We want to find the biaxial strain in the (001) plane at which MgF2 (rutile) has a strain normal to the plane of -0.6 %, allowing 0.1 % either way. Each run is a calculation with PBE+D3(BJ) in GPAW. Runs are available at -1, -0.5, +0.5 and +1 % and at no other settings.

Our starting point is -0.5 %, which gives 0.3 %. The value so far is too high. We know that a crystal that is stretched in a plane usually gets thinner across it, so the next setting to try is +0.5 %. It gives -0.3 %.

A straight line through the last two runs reaches the target at about +1.00 %. The nearest available setting is +1 %, which gives -0.6 %. That is within the tolerance, and no further runs are needed.